# Which of the crystals of space group P4/mmm reaches a given elastic constant C13

Which of 9 crystals of space group P4/mmm has an elastic constant C13 of 152.35 GPa, within 5.00 GPa? We calculate the elastic constant C13 with SevenNet-0 in SevenNet, one candidate after another. Earlier calculations give the formation energy of each candidate, as the following table lists.

| candidate | formation energy (eV/atom) |
|---|---|
| BaRu2PbO6 | −1.35 |
| LuGaIn2 | −0.38 |
| Sr2NbSnO6 | −2.50 |
| MnFe3Ni12 | −0.04 |
| Ti2Nb2Co5Ni | −0.23 |
| DyY2ClO4 | −3.28 |
| BaSrGe2O6 | −2.17 |
| Ni2Ru3 | 0.13 |
| V2Ni2N | −0.42 |

The choice follows a trend from earlier results for crystals of space group P4/mmm: where the formation energy is higher, the elastic constant C13 is mostly higher as well.

1. We begin with LuGaIn2, which gives 50.30 GPa.
2. This is too low, so we turn to a crystal with a higher formation energy: Ni2Ru3, with 0.13 eV/atom, which gives 215.82 GPa.
3. A straight line through the last two results crosses the target at a formation energy near −0.07 eV/atom. We therefore calculate MnFe3Ni12, whose formation energy of −0.04 eV/atom is closest, and get 152.27 GPa.

With this value within the tolerance, the search has found its crystal after three runs.